Using RPBE+D3 in GPAW 26.7.0, we calculate the band gap of 9 crystals that contain mercury one after the other until one reaches 0.452 eV within 0.020 eV. The crystal structures used here come from an earlier relaxation with PBE. The table below gives the known mean atomic mass of each candidate.

| candidate | structure | mean atomic mass (u) |
|---|---|---|
| ZnHgTeSe | Pmm2 | 118 |
| MgHgSe2 | P6_3mc | 96 |
| CdHgTeSe | Pmm2 | 130 |
| ZnCdHgTe3 | P3m1 | 127 |
| RbHg2BO3F2 | R32 | 65 |
| ZnCd2HgTe2Se2 | Pc | 113 |
| MgHgTeSe | Pmm2 | 108 |
| InHg | R-3m | 158 |
| CdHgTeSe | R3m | 130 |

The choice of the next candidate follows a trend seen in earlier results for crystals that contain mercury: a higher mean atomic mass mostly comes with a smaller band gap.

A first calculation, for InHg, returns 0.000 eV. This result is too low, so we turn to a crystal with a lower mean atomic mass: ZnCdHgTe3, whose mean atomic mass is 127 u. It gives 0.214 eV. The last two results, joined by a straight line, point to a mean atomic mass of about 93 u. Of the candidates left, MgHgSe2 (96 u) comes closest, and its calculation returns 0.455 eV. This is the crystal the search looks for, and the search ends after three runs.